Strain along [100] under uniaxial stress required for a target uniaxial stress in Al5As3P2 (I-4m2)

For Al5As3P2 (I-4m2), the strain along [100] under uniaxial stress giving a uniaxial stress of 1.99 GPa, within 0.20 GPa, was sought. The runs used PBEsol in SIESTA 5.4.2. Runs were available for -2, -1, +1 and +2 %, and only for these.

Starting at -1 %, the calculation returned -1.13 GPa. The result up to this point was too low, and more stretching needs more tensile stress. The search accordingly moved to +2 %, where the value was 2.13 GPa. The result lay within the tolerance of the target, so no further runs were made.